Which biaxial strain in the (001) plane gives KCu4S3 (P4/mmm) a mean nearest-neighbour distance of 2.4545 Å? We accept results within 0.0008 Å. The calculations use the unnamed code with HSE06. We can only run the calculation at -2, -1, 0, +1 and +2 %. No other settings are available.

At +1 %, the first run gives 2.4634 Å. So far the result is too high. Because stretching a crystal usually moves its atoms apart, the next setting is 0 %. It gives 2.4601 Å.

A linear estimate puts the target at about −1.7 %. We choose the nearest setting, −2 %. The run gives 2.4503 Å. We draw a straight line through the last two results. It meets the target near −1.1 %. We run at −1 %, the closest setting, and get 2.4544 Å. This is close enough to 2.4545 Å. The search ends after four runs.